# Finding the volume per atom that gives Ru (bcc) its desired pressure

Calculations with RPBE, performed in VASP, are used to locate the volume per atom at which Ru (bcc) has a pressure of 26 GPa, within 2 GPa. Calculations are available only at the following settings: 13.317, 13.897, 14.476 and 15.055 Å³.

The first run, at 14.476 Å³, gives 0 GPa. It is well established that a smaller volume means a higher pressure. As the current result was too low, the setting 13.897 Å³ was the sensible next choice, and it returned 12 GPa.

A linear estimate from the two most recent results points to roughly 13.22 Å³. The closest setting that can be used is 13.317 Å³, and it yields 27 GPa. The value is acceptably close to 26 GPa, and no further runs are required.